Among 13 crystals that contain cadmium, a crystal with a band gap of 2.65 eV, within 0.08 eV, was sought. The band gap was calculated for one candidate at a time with HSE06 in the unnamed plane-wave code. The structures used in these calculations had previously been relaxed with PBE. The candidates and their known values of mean atomic mass are given in the table below.

| candidate | mean atomic mass (u) |
|---|---|
| YCd4AsO4 (P4/mmm) | 67.75 |
| Mg3CdGe4O8 (Pm) | 37.74 |
| Zn2In2CdO6 (R3m) | 51.71 |
| YCd4SbS4 (P4/mmm) | 78.85 |
| MgZn3Cd2O6 (C2) | 45.10 |
| Sc2Zn2CdO6 (R3m) | 39.01 |
| Cd7HgSe2S6 (Cm) | 83.61 |
| Mg2Zn3CdSe3S3 (P31m) | 57.52 |
| Zn2CdO3 (Cm) | 48.53 |
| ZnCd3Hg2Te6 (P3m1) | 130.78 |
| Cd2As2O7 (C2/m) | 44.24 |
| Mg2Cd4Se5S (P3m1) | 77.10 |
| MgZnCdHgSe4 (Aem2) | 89.82 |

Earlier results for crystals that contain cadmium show that those with a higher mean atomic mass mostly have a smaller band gap. This trend guided the choice of candidates.

1. For MgZn3Cd2O6, the first candidate, the calculated band gap is 2.05 eV.
2. Too low. Moving to a lower mean atomic mass, the next candidate is Sc2Zn2CdO6 (39.01 u), which yields 2.69 eV.

This crystal is the one sought, and the search ends after two runs.